### Lattice parameter c of Sc2SeO2 (I4/mmm) as a function of pressure

Aim: to find the pressure at which the lattice parameter c of Sc2SeO2 (I4/mmm) reaches 10.9692 Å, within 0.0200 Å. Method: WC calculations in GPAW 26.7.0. No setting other than 0, 3, 6 and 9 GPa can be used in the runs.

Run 1, at 0 GPa, gives 11.2212 Å. At this stage the result is too high, and pressure usually shortens the lattice parameters. Setting 3 GPa is therefore run next. It gives 11.0895 Å. Drawing a straight line through the two latest results puts the target near 5.7 GPa, so the next run is at 6 GPa. It gives 10.9736 Å. This is within the tolerance, and the search ends.